For KZr2BiO6 (C2/m), the biaxial strain in the (010) plane is sought at which the band gap comes to 2.820 eV (within 0.009 eV). Calculations with LDA in SIESTA were used for this. The crystal structures had been relaxed beforehand with PBE, a different method from the one used here. The available settings are limited to -0.75, 0, +0.75 and +1.5 %.

Starting at 0 %, the result is 2.938 eV. Too high a value is obtained. To find the direction, a further run was made at +1.5 %, with a result of 2.814 eV. With this, the tolerance is satisfied and the search was stopped. An interpolation between the calculated points places exactly 2.820 eV at roughly +1.427 %.